Calculations with PBE+D3(BJ) in VASP 6.6.1 were run to find the strain along [100] under uniaxial stress that brings the transverse strain of BiSbTe2Se (P2_1/m) to 0.8 %, within 0.1 %. Only the following settings are available for the runs: -2.4, -1.2, +1.2 and +2.4 %.

Starting at -1.2 %, the calculation yields 0.4 %.

Because a crystal that is stretched in one direction usually shrinks across it, a value that is too low calls for a move toward -2.4 %. The run there gives 0.8 %. This lies within the tolerance, and the search ends here.